Screening crystals that contain magnesium by band gap

A band gap of 2.376 eV is wanted, within 0.100 eV. The candidates are 10 crystals that contain magnesium. Each is calculated in turn, with HSE06@PBE in GPAW 26.7.0. The crystal structures were relaxed beforehand with PBE. This is a different method. The candidates are listed below, with their known mean atomic mass.

```
candidate	structure	mean atomic mass (u)
MgCd2Te3	P6_3mc	105.3
Cs2Mg3SeN2	P6/mmm	55.7
Mg3Zn2O5	C2/m	28.4
Mg3ZnGe2Sn2N8	P1	39.6
Mg3HgSe2S2	Pmm2	61.9
Mg2SnO4	spinel	33.0
MgZnW2O8	P2	48.8
Ca2MgCdO4	P3m1	35.1
Mg2Cd3Te4S	Cm	92.8
MgZnTe2	Pmc2_1	86.2
```

It has been found for crystals that contain magnesium that, where the mean atomic mass is higher, the band gap is mostly smaller. This guides the search. For MgCd2Te3, taken first, a band gap of 1.733 eV is found. Too low a value is found. Next comes Mg2Cd3Te4S, whose mean atomic mass is lower, at 92.8 u. The result is 1.820 eV. This is too low. So a crystal with a lower mean atomic mass is taken next: MgZnTe2, with 86.2 u. It gives 2.313 eV. With this crystal, the search is complete after three runs.